In this example we ask at which strain along [0001] under uniaxial stress the density of SiGe5Sn2 (P3m1) reaches 5.316 g/cm³, within 0.006 g/cm³. We answer the question with calculations using LDA in CP2K. In the present case, a calculation can be run at 0, +0.75, +1.5 and +2.25 % only.

To begin with, we try 0 %, and the result is 5.387 g/cm³.

The current value is too high. From physics we expect the following: stretching a crystal usually lowers its density. Following this, we continue with +0.75 % and obtain 5.359 g/cm³.

A straight line through the last two results reaches the target at about +1.90 %. The nearest available setting is +2.25 %, which gives 5.304 g/cm³.

The runs at +0.75 % and +2.25 % lie on either side of the target. We therefore choose +1.5 %, which lies between them, and obtain 5.332 g/cm³.

The results for +1.5 % and +2.25 % bracket the target of 5.316 g/cm³, and there is no setting between them. Neither result lies within the tolerance. The best we can report is +2.25 %, which gives 5.304 g/cm³, together with a linear estimate of about +1.93 % for the setting that would meet the target.